Locating a chosen maximum zone-centre phonon frequency without LO shift among crystals that contain iodine

Calculations with PET-OMAD-S, carried out in UPET 0.3.1 for one candidate after another, are used to find which of 12 crystals that contain iodine has a maximum zone-centre phonon frequency without LO shift of 203 cm⁻¹ within 20 cm⁻¹.

For every candidate the volume per atom is already known from earlier calculations. The table below collects these values.

```
candidate  structure  volume per atom (Å³)
Zn2SbI         P-6m2                24.465
Na3I2Br       P4/mmm                29.548
CsAgPb2I6     P4/mmm                46.463
LiAlPI           R3m                25.346
CsSnI2Cl        Pmmm                40.473
Zn2PI          P-6m2                20.500
MgZr2IN3      P4/mmm                15.107
YTi2S4I       P4/mmm                24.655
Rb3I2Br       P4/mmm                38.720
K6ICl5          Cmmm                32.836
Mg2AsI          P3m1                31.164
Zn2AsI         P-6m2                21.774
```

For crystals that contain iodine, earlier results link a larger volume per atom to a lower maximum zone-centre phonon frequency without LO shift in most cases. The choice of the next candidate follows this rule.

The search starts with Rb3I2Br. Its maximum zone-centre phonon frequency without LO shift is 97 cm⁻¹. Being too low, the value points to a smaller volume per atom. Accordingly, K6ICl5 (32.836 Å³) is calculated next, giving 184 cm⁻¹. With this result inside the tolerance, the search among the crystals stops here.